### Among crystals that contain nitrogen: a crystal with a target mean nearest-neighbour distance

Among 11 crystals that contain nitrogen, the one with a mean nearest-neighbour distance of 2.13 Å, within 0.01 Å, is sought. The mean nearest-neighbour distance is calculated for one candidate at a time, with MACE-MPA-0 in MACE. For each candidate, the mean atomic mass is known in advance. The values are as follows.

<table>
<tr><th>candidate</th><th>mean atomic mass (u)</th></tr>
<tr><td>Sc2AlN3 (I4/mmm)</td><td>26.5</td></tr>
<tr><td>HfMo2N3 (P-6m2)</td><td>68.7</td></tr>
<tr><td>TiN (WC type)</td><td>30.9</td></tr>
<tr><td>Ga5SbAs2N2 (P1)</td><td>64.8</td></tr>
<tr><td>Zr2Hf2CN3 (R-3m)</td><td>74.2</td></tr>
<tr><td>Al3P2N (C222)</td><td>26.2</td></tr>
<tr><td>Nb6CN2 (P-31c)</td><td>66.4</td></tr>
<tr><td>YAl4InN6 (Cm)</td><td>33.0</td></tr>
<tr><td>Ta2CN (P4/mmm)</td><td>97.0</td></tr>
<tr><td>GaInAsN (Pm)</td><td>68.4</td></tr>
<tr><td>Y3AlN4 (R-3m)</td><td>43.7</td></tr>
</table>

It has been found for crystals that contain nitrogen that, where the mean atomic mass is higher, the mean nearest-neighbour distance is mostly larger as well. This guides the search.

The search begins with Y3AlN4. It gives 2.34 Å.

Too high a value is found. Next comes Sc2AlN3, whose mean atomic mass is lower, at 26.5 u. The result is 2.13 Å.

The crystal sought has therefore been found.